Question for this entry: which of the 12 crystals that contain cobalt reaches a maximum zone-centre phonon frequency without LO shift of 546 cm⁻¹ (within 10 cm⁻¹)? Each candidate gets its own PBEsol calculation in the unnamed code. For each candidate I already have the mean atomic mass:

| candidate | structure | mean atomic mass (u) |
|---|---|---|
| FeCo2Pb | Heusler | 95 |
| CoAg | WC type | 83 |
| La2CoCuO6 | R-3 | 50 |
| Al2CoW | P4/mmm | 74 |
| Al6CoNiCu2 | P3m1 | 41 |
| Co2NF | C2/m | 38 |
| Fe2CoSn | F-43m | 72 |
| CoPt7 | Fm-3m | 178 |
| TiNbCo6 | P-6m2 | 62 |
| TiAl2Co | P4/mmm | 40 |
| NbCo4Mo | C2/m | 71 |
| AlCo | CsCl type | 43 |

Among crystals that contain cobalt, a higher mean atomic mass has mostly gone with a lower maximum zone-centre phonon frequency without LO shift in earlier results, so I let that guide the choice.

Candidate 1 is AlCo. Result: 340 cm⁻¹. That is too low, so next is a crystal with a lower mean atomic mass: Co2NF, at 38 u. It gives 547 cm⁻¹. Close enough to 546 cm⁻¹. This is the one.